## Selecting from crystals that contain phosphorus by estimated Vickers hardness

This search aims to identify, among 11 crystals that contain phosphorus, one whose estimated Vickers hardness equals 6.28 GPa within 0.40 GPa. The estimated Vickers hardness of each candidate is computed individually with PET-MAD-S 1.6 in UPET. Values of the bulk modulus from earlier calculations are available for all candidates and are collected below.

```
candidate          bulk modulus (GPa)
GaIn4Sb2P3 (R3m)                   54
Al5Ga3P4N4 (P1)                   123
Ga2In2SbAsP2 (Cm)                  60
Al3Ga2InPN5 (Cm)                  157
B2PN (R3m)                        226
In4SbAsP2 (Cm)                     56
Al4Sb2AsP (Pm)                     60
GaIn3P4 (Pm)                       68
Ga4B2Sb3P3 (P1)                    78
Ga3In3AsP5 (P3m1)                  69
Al6BAs6P (Imm2)                    75
```

In earlier results for crystals that contain phosphorus, the estimated Vickers hardnesses and bulk moduli mostly rise together: a higher bulk modulus goes with a higher estimated Vickers hardness. The search draws on this.

The search starts with Al4Sb2AsP, for which the calculation gives 5.28 GPa. Since the value falls short of the target, the next candidate should have a higher bulk modulus. The calculation for Ga3In3AsP5, whose bulk modulus is 69 GPa, gives 5.65 GPa. To bring the result up, a candidate with a higher bulk modulus is needed. The next calculation is for Ga4B2Sb3P3, with a bulk modulus of 78 GPa, and gives 8.17 GPa. Because the result lies above the target, the choice falls on a crystal with a lower bulk modulus, namely Al6BAs6P (75 GPa). The calculated value is 7.08 GPa. This concludes the search without a suitable crystal. The computed values, read together with the search rule, indicate that the wanted bulk modulus lies between 69 GPa and 75 GPa. The list of untried candidates contains none in that range. The nearest result was 5.65 GPa, found for Ga3In3AsP5.